Out of 11 crystals that contain gallium, we want the one with a band gap of 1.50 eV, give or take 0.06 eV. Each candidate gets its own HSE06+D3(BJ) run in VASP. One thing to know: the crystal structures came from an earlier relaxation with rev-vdW-DF2.

Here's the mean atomic mass of each candidate. That part is known already.

```
candidate        mean atomic mass (u)
GaInS2 (Cm)                      62.2
GaIn7S8 (Cm)                     70.6
GaTe (P-6m2)                     98.7
GaTe (P6_3/mmc)                  98.7
GaInSe2 (Cm)                     85.6
AlGaO3 (R3m)                     28.9
Ga3In5S8 (Cm)                    65.0
GaS (P6_3/mmc)                   50.9
Ga3InS4 (Cm)                     56.5
GaInTeSe2 (Cm)                   94.0
GaBiTeSe2 (Cm)                  112.8
```

Earlier results on crystals that contain gallium tell us something. Mean atomic masses and band gaps mostly move in opposite directions there. A higher mean atomic mass points to a smaller band gap. That guides the search.

1. The first run is GaInTeSe2, and it gives 0.00 eV.
2. Too low. So next we want a lower mean atomic mass. That's Ga3InS4, at 56.5 u. It gives 2.11 eV.
3. A linear estimate from the last two results says: mean atomic mass near 67.3 u. The nearest candidate left is Ga3In5S8, with 65.0 u. Result: 1.72 eV.
4. From the last two points, a straight line gives a mean atomic mass of roughly 69.8 u. GaIn7S8 is closest among the rest, at 70.6 u. We get 1.54 eV.

So this is the crystal we were looking for.